### Adjustment of biaxial strain in the (010) plane toward a set density for Al2InN3 (Cm)

The density of Al2InN3 (Cm) was to be brought to 4.844 g/cm³, within 0.020 g/cm³, by choosing the biaxial strain in the (010) plane. Each run used PBE in VASP. Runs were possible only at -2.4, -1.2, 0, +1.2 and +2.4 %.

The search started at 0 %, which gave 4.759 g/cm³. It is known that stretching a crystal usually lowers its density. Because the current value was too low, -1.2 % was chosen next. It gave 4.833 g/cm³. The result fell inside the tolerance, so no further runs were made. The search took two runs.